In this exercise we ask at which pressure the lattice parameter a of SnP3 (R-3m) reaches 7.39 Å, within 0.01 Å. We answer it with PET-MAD-S 1.6 calculations in UPET. Keep in mind that results can be obtained for 0, 2, 4 and 8 GPa only, so those are the settings we can check.

Run one is at 0 GPa and yields 7.44 Å. So far the result is too high. Here it helps that pressure usually shortens the lattice parameters. Following that, we move to 2 GPa, which gives 7.39 Å. This is within the tolerance, so the search ends here.